Using PET-OMAD-S in UPET, the transverse speed of sound was computed candidate by candidate to find, among 15 crystals of four elements, one at 1.40 km/s within 0.10 km/s.

Earlier calculations had provided the volume per atom for every candidate, as summarised in the following table.

| candidate | volume per atom (Å³) |
|---|---|
| Zn3Cd2TeS4 (R3m) | 22.9 |
| Al5Ga2As6P (Cm) | 22.5 |
| Ga6SbAsP4 (C222) | 21.8 |
| GaInHgTe4 (I-4) | 32.4 |
| Al2In3SbN4 (Cm) | 16.0 |
| CsK3I2Cl2 (I4/mmm) | 40.3 |
| AlGa2Ag3S6 (P31m) | 18.2 |
| Rb2TiBr2Cl4 (Imm2) | 28.6 |
| Ga3In2As3N2 (Imm2) | 19.4 |
| HfTi2TaN4 (P3m1) | 10.1 |
| In4AsPN2 (P-42m) | 20.6 |
| HfTiCN (P4/mmm) | 10.7 |
| Al3In3As5P (Cm) | 24.9 |
| ScAlInN3 (C2/c) | 10.8 |
| Al3Ga3WO12 (R3) | 9.5 |

Previous results on crystals of four elements showed the volume per atom and the transverse speed of sound mostly moving in opposite directions, those with a larger volume per atom having a lower transverse speed of sound. This guided the search.

We began with Ga6SbAsP4, which gave 2.93 km/s. The result exceeded the target, so a candidate with a larger volume per atom was calculated next. For GaInHgTe4, with 32.4 Å³, the result was 1.51 km/s. This result was too high, so a crystal with a larger volume per atom was taken next: CsK3I2Cl2, with 40.3 Å³, gave 1.49 km/s. The result met the target of 1.40 km/s within the tolerance, and this crystal was taken as the one sought.